At what biaxial strain in the (001) plane does the density of LiZnAs (half-Heusler) equal 5.001 g/cm³ to within 0.010 g/cm³? This is determined by PBEsol calculations in VASP 6.6.1. Runs can be performed at -3, -2, -1 and 0 %, and at no other setting.

The first run, at -1 %, gives 4.871 g/cm³. Present result: too low. Relevant relation: stretching a crystal usually lowers its density. Next setting: -2 %. Result at -2 %: 4.938 g/cm³. A straight line through the last two runs reaches the target at about -2.9 %. The nearest available setting is -3 %, which gives 5.006 g/cm³. With this result the target of 5.001 g/cm³ is reached within the tolerance, and the search stops.